The task is to find a crystal with a minimum direct gap of 0.74 eV among 10 crystals that contain arsenic. A result within 0.06 eV counts. We run HSE06@PBE in GPAW, one candidate at a time. All structures had already been relaxed with PBEsol. The calculations here used those structures.

The table below lists the mean atomic mass of each candidate. These values are already known.

```
candidate         mean atomic mass (u)
Ga4Sb2AsP (Cm)                    78.5
Ga5Sb4As (I-4)                    91.1
Ga7As3P4 (R3)                     59.8
In6AsPO8 (P23)                    57.7
Al2B2AsP3 (Amm2)                  30.4
LiBeAs (P4/nmm)                   30.3
InB5As6 (Cm)                      51.5
Li3As (P6_3/mmc)                  23.9
Al2Ga2As3P (Cm)                   56.1
B2SbAs (R3m)                      54.6
```

For crystals that contain arsenic, past results show a trend. When the mean atomic mass is higher, the minimum direct gap is mostly smaller. We let this guide the search.

1. First up: LiBeAs. We get a minimum direct gap of 1.96 eV.
2. Above the target, so the next candidate should have a higher mean atomic mass. Ga4Sb2AsP, at 78.5 u, gives 0.90 eV.
3. Draw a straight line through the last two results. It puts the target at a mean atomic mass of about 85.8 u. Of the candidates left, Ga5Sb4As comes nearest, at 91.1 u. It gives 0.76 eV.

This crystal is the one we were looking for.